**Target band gap of Li2O (antifluorite): determination of the thickness of a film with (111) faces**

The thickness of a film with (111) faces is sought at which Li2O (antifluorite) has a band gap of 2.996 eV within 0.001 eV. Each run is a PBEsol calculation in Quantum ESPRESSO 7.5. The crystal structures were relaxed beforehand with PBE. Calculations are available only at 5.3, 10.7, 16 and 21.4 Å.

The search begins at 16 Å, giving 2.993 eV.

This is too low, and one run does not show which way to go, so a second run follows at 10.7 Å. It gives 2.986 eV.

Turning to the other side, a run at 21.4 Å gives 2.996 eV.

The target 2.996 eV is met within the tolerance, which ends the search after three runs.